The task is to find, among 9 point defects in crystals that contain tin, one with a maximum gap near the Fermi level of 1.671 eV (within 0.060 eV). Candidates are calculated one by one using PBEsol in GPAW. From earlier calculations, we already know the change in volume per atom of every candidate. The table lists them.

```
candidate,crystal structure,defect,change in volume (%)
Mg2SiSnN4,I-4,"In-doped, cell of 32 atoms",3.802
Si2GeSnO8,Immm,"Ta-doped, cell of 48 atoms",0.272
Si3SnC4,P3m1,"Ge-doped, cell of 32 atoms",0.867
SnSiO4,P-42_1m,12.5% N,1.708
MgGa2SnAs4,I-42m,"Cd-doped, cell of 40 atoms",0.792
Ba2TiSnO6,Fm-3m,"Sb-doped, cell of 40 atoms",2.362
GeSnTeSe,R3m,"S-doped, cell of 28 atoms",-1.603
Si3GeSn,Cm,"Sb-doped, cell of 30 atoms",-0.157
GeSn3O8,Immm,"H-doped, cell of 24 atoms",2.342
```

Among point defects in crystals that contain tin, a larger change in volume per atom has mostly gone with a larger maximum gap near the Fermi level in earlier results. That guides the choice here.

For S-doped GeSnTeSe, the first candidate, the calculation gives 0.303 eV.

The result is too low. We move to SnSiO4 with 12.5% N, whose change in volume per atom is larger at 1.708 %, and get 1.722 eV.

Found it after two runs. The search ends.